Screening films that contain bismuth for a target minimum direct gap

Among 10 films that contain bismuth, one with a minimum direct gap of 0.546 eV, within 0.030 eV, is sought. Candidates are calculated one at a time with PBE in VASP 6.6.1. Earlier calculations give the following values of mean nearest-neighbour distance for the candidates:

```
candidate,crystal structure,film,mean nearest-neighbour distance (Å)
AlGaBiSb(11-20),–,"9 Å, Bi at the surface",2.712
Al2Ga2BiSb2As(11-20),–,"9 Å, As at the surface",2.608
SrMg2Bi2(11-20),P-3m1,7.3 Å,3.007
CaMg2Bi2(0001),P-3m1,7.6 Å,2.952
BiSbTe2Se(010),Cm,4.2 Å,2.739
Al2BiAs(11-20),R3m,8.6 Å,2.549
SrAuBi(11-20),P6_3/mmc,4.9 Å,2.908
AlInBiSb(11-20),R3m,4.6 Å,2.735
BiSb(010),P2_1/m,6.7 Å,2.881
BiSb3Te3Se3(010),Cm,8.3 Å,2.706
```

For films that contain bismuth, earlier results link a larger mean nearest-neighbour distance mostly to a smaller minimum direct gap. The search uses this to choose candidates. The first candidate is BiSbTe2Se(010), with a minimum direct gap of 1.527 eV. Since the value is too high, the search moves to a larger mean nearest-neighbour distance: SrMg2Bi2(11-20) (3.007 Å), giving 0.489 eV. A straight line through the last two results puts the target at a mean nearest-neighbour distance of about 2.992 Å. Of those left, CaMg2Bi2(0001) comes nearest (2.952 Å) and gives 0.568 eV. The result is within the tolerance, and this crystal is the one sought.